## Which of the films with (11-20) faces has the surface energy we want

So we have 9 films with (11-20) faces to pick from. Target surface energy: 2.99 J/m², tolerance 0.04 J/m². Calculations are PET-MAD-S 1.6 in UPET 0.3.1, one crystal at a time.

We already know the mean nearest-neighbour distance of each candidate from earlier calculations. Here they are.

\begin{tabular}{lrrr}
\hline
candidate & crystal structure & film & mean nearest-neighbour distance (Å) \\
\hline
SrLa(11-20) & WC type & 5.8 Å & 3.706 \\
MgZnSe2(11-20) & P3m1 & 6.2 Å & 2.435 \\
CdZnS2(11-20) & P3m1 & 4.0 Å & 2.305 \\
LiNiIO6(11-20) & P312 & 5.0 Å & 1.815 \\
AuSn(11-20) & NiAs type & 6.5 Å & 2.807 \\
Cd4Te3Se(11-20) & R3m & 9.2 Å & 2.725 \\
Nb2N(11-20) & P-31m & 7.8 Å & 2.114 \\
SrCaCu2Sb2(11-20) & P-3m1 & 4.5 Å & 2.647 \\
MgZn3O4(11-20) & P3m1 & 6.6 Å & 1.899 \\
\hline
\end{tabular}

We look at earlier results for films with (11-20) faces. Those with a larger mean nearest-neighbour distance mostly show a lower surface energy. So we choose with that in mind.

1. We start with SrLa(11-20). Its surface energy comes out at 0.57 J/m².
2. The value is too low, so we move to a smaller mean nearest-neighbour distance. We take Nb2N(11-20) (2.114 Å) and get 2.99 J/m².

That matches 2.99 J/m². This is the one. It took two runs.